Our question: which of 9 crystals that contain aluminium has a density of states near the Fermi level of 1.1 states/eV per atom, within 0.1 states/eV per atom? We calculate the density of states near the Fermi level for one candidate at a time, with rev-vdW-DF2 in CP2K. The table below lists the mean nearest-neighbour distance for each candidate. These values come from earlier calculations.

```
candidate           mean nearest-neighbour distance (Å)
AlCu2Ag (P-6m2)                                  2.4825
Cr2AlC (P6_3/mmc)                                2.1326
AlRu (NiAs type)                                 2.5804
AlIr3 (Cu3Au type)                               2.7195
VAlB (Cmcm)                                      2.0938
Al2Ga2AsN3 (P3m1)                                2.0007
Ti2AlC (P6_3/mmc)                                2.3012
Al4Sb2AsN (R3m)                                  2.3380
TaAlSe4 (P-6m2)                                  2.6041
```

Among crystals that contain aluminium, a larger mean nearest-neighbour distance mostly goes with a higher density of states near the Fermi level. This guides our choice.

First up: TaAlSe4. We get a density of states near the Fermi level of 0.9 states/eV per atom.

With the result below the target, the search moved to AlIr3, whose mean nearest-neighbour distance is larger at 2.7195 Å, and obtained 1.0 states/eV per atom.

AlIr3 gives 1.0 states/eV per atom. That meets the target of 1.1 states/eV per atom. It took two runs.